This search looked for the strain along [0001] under uniaxial stress that gave CdPbSeS (R3m) a density of 7.354 g/cm³, within 0.004 g/cm³. The density was calculated with revTPSS, using VASP 6.6.1. The only settings at which runs could be carried out were -2, -1, 0, +1 and +2 %.

The first setting tried was -1 %, and the result was 7.335 g/cm³.

At this point the value was too low. From physics, stretching a crystal usually lowers its density. Following this, -2 % was run next and gave 7.356 g/cm³. As this was close enough to 7.354 g/cm³, the search was finished.